**Selection of a crystal of prescribed formation energy from crystals of four elements**

The target is a formation energy of -2.65 eV/atom ± 0.05 eV/atom. Among 9 crystals of four elements, candidates are calculated one by one using r2SCAN (unnamed code).

The volume per atom of the candidates, known from previous calculations, is listed below.

| candidate | volume per atom (Å³) |
|---|---|
| K2ZnCdP2 (P-6m2) | 26.1 |
| CuGeAsTe (R3m) | 24.5 |
| Si3Ge6SnPb2 (P31m) | 25.8 |
| Na2Al2SeS3 (C2) | 23.4 |
| In4SbAsP2 (Pm) | 28.7 |
| YAlInN3 (P-3m1) | 11.8 |
| GaIn3As2P2 (P-4m2) | 25.6 |
| Y3Mg3AgAu2 (Amm2) | 22.7 |
| MgZnSi2O6 (R3) | 8.9 |

The selection is guided by earlier results for crystals of four elements: in these, volume per atom and formation energy mostly increase together.

The first calculation, for Na2Al2SeS3, yields -1.39 eV/atom. The next candidate, YAlInN3, has a smaller volume per atom of 11.8 Å³, chosen because the last result was too high. Its result is -0.92 eV/atom. The result for YAlInN3 moved away from the target, contrary to the rule of thumb, indicating that volume per atom is not the only factor. Since the result is too high, the next candidate has a smaller volume per atom. MgZnSi2O6, with 8.9 Å³, gives -2.67 eV/atom. This crystal meets the criterion. The search ends after three runs.